Using SIESTA 5.4.2 and LDA, we search for the strain along [0001] under uniaxial stress at which Cu (hcp) reaches a transverse strain of -0.35 % within 0.04 %. Calculations are available only at the following settings: -1.6, -0.8, +0.8 and +1.6 %.

A first calculation at -1.6 % returns 0.40 %.

Physics tells us that a crystal that is stretched in one direction usually shrinks across it. With the current value too high, the search moves to +0.8 %, which gives -0.19 %.

Drawing a straight line through the last two points gives an estimate of about +1.45 %. We run the nearest setting, +1.6 %, and get -0.36 %.

With -0.36 % at +1.6 %, the target is met. In total, three runs were needed.

For reference, all runs from this exercise are collected here in the order they were carried out.

\begin{tabular}{lr}
\hline
strain (\%) & transverse strain (\%) \\
\hline
-1.6 & 0.40 \\
0.8 & -0.19 \\
1.6 & -0.36 \\
\hline
\end{tabular}